# Crystals that contain rhenium: identification of a crystal with a specified density

Which of 11 crystals that contain rhenium has a density of 10.441 g/cm³, within 0.500 g/cm³? The density is calculated with PBEsol in VASP, one candidate at a time.

Known mean atomic masses of the candidates:

```
candidate  structure  mean atomic mass (u)
Cs2ReCl6       Fm-3m                 73.86
Re3Bi2S3       P-62m                134.10
TaRe2         I4/mmm                184.46
ZnReN2      P6_3/mmc                 69.90
ReW6Mo          P2/m                173.15
Re2SiGe         P2_1                118.28
Ga2Re       P6_3/mmc                108.55
ZrHfV2Re2       Imm2                124.00
CoReSi2         P2_1                 75.33
Ba2LiReO6      Fm-3m                 56.38
ReW3            Immm                184.43
```

Previous results show that, for crystals that contain rhenium, the mean atomic masses and densities mostly rise together: a higher mean atomic mass goes with a higher density. The choice was made accordingly. The search begins with Re3Bi2S3, which gives 11.620 g/cm³. Since the result is too high, ZrHfV2Re2 follows, its mean atomic mass being lower at 124.00 u. It gives 12.585 g/cm³. Departure from the rule of thumb at ZrHfV2Re2: the result moved away from the target. More than the mean atomic mass is involved. The search is continued. To bring the value down, Ga2Re is calculated (mean atomic mass 108.55 u, lower): 11.396 g/cm³. This is too high, so a crystal with a lower mean atomic mass is taken next: CoReSi2, with 75.33 u. It gives 10.167 g/cm³. This result meets the target of 10.441 g/cm³, so the crystal sought has been found, after four runs.